I wanted to know at which biaxial strain in the (001) plane the maximum zone-centre phonon frequency without LO shift of Al2Ga3InN6 (P-4m2) would come to 727.2 cm⁻¹, within 3.0 cm⁻¹. This was worked out with PBE calculations in the unnamed code. The only settings at which runs could be carried out were -1.5, 0, +1.5 and +3 %.

I started at +3 %, which gave 706.4 cm⁻¹. The value from the first run was too low, and that run had been made at one end of the range of settings. This left only settings on one side, and of these 0 % was run next, giving 749.7 cm⁻¹. A linear estimate from the last two runs put the target at about +1.6 %. The closest setting available was +1.5 %, and the run there gave 727.7 cm⁻¹. The result was within the tolerance, and the search ended here after three runs.